For MgSiO3 (Cm), which pressure gives a minimum direct gap of 1.760 eV, to within 0.020 eV? Calculations with PBEsol, run in VASP 6.6.1, will tell us. Calculations can only be run at the following settings: 0, 2.5, 5 and 10 GPa.

Starting at 5 GPa, we obtain 1.826 eV.

The result is above the target. To find which way to go, we make a second run at 2.5 GPa, which gives 1.756 eV.

This result is close enough to the target, so no further runs are needed.

If we interpolate between the runs, exactly 1.760 eV corresponds to about 2.64 GPa.